The biaxial strain in the (0001) plane at which MnO (R-3m) attains a prescribed mean nearest-neighbour distance

At which biaxial strain in the (0001) plane does MnO (R-3m) reach a mean nearest-neighbour distance of 2.204 Å, within 0.001 Å? This is answered with PBE calculations in Quantum ESPRESSO 7.5. Only the settings -3, -2, -1 and 0 % are available for calculation.

The first run, at -1 %, gives 2.211 Å.

The last result was too high. The relevant physical fact is that stretching a crystal usually moves its atoms apart. Accordingly, -2 % was chosen next. This run gave 2.204 Å. This is within the tolerance. The search is complete.